This search looks for the biaxial strain in the (110) plane that gives RbF (rock salt) a volume per atom of 23.12 Å³, with a tolerance of 0.04 Å³. All runs use PBE in the unnamed plane-wave code. Runs are available only at -3, -2, -1 and 0 %.

The first run, at 0 %, gives 23.68 Å³. It is known that stretching a crystal usually gives it more volume. The value so far being too high, −1 % was chosen next and gave 23.40 Å³.

A linear estimate points to roughly −2.0 %, so the next run is at the nearest setting, −2 %. It gives 23.12 Å³. This is within the tolerance. The search ends after three runs.